To find at which biaxial strain in the (0001) plane the density of In2Au3 (P-3m1) comes to 12.45 g/cm³, within 0.03 g/cm³, we ran calculations with PET-MAD-S 1.6 in UPET. Only the settings -2.4, -1.2, 0, +1.2 and +2.4 % can be used for the calculations.

At 0 %, the first calculation gives 12.78 g/cm³.

The value so far is too high. Since stretching a crystal usually lowers its density, the next run moves to +2.4 %, which gives 12.46 g/cm³.

The value falls within the tolerance of the target, which completes the search in two runs.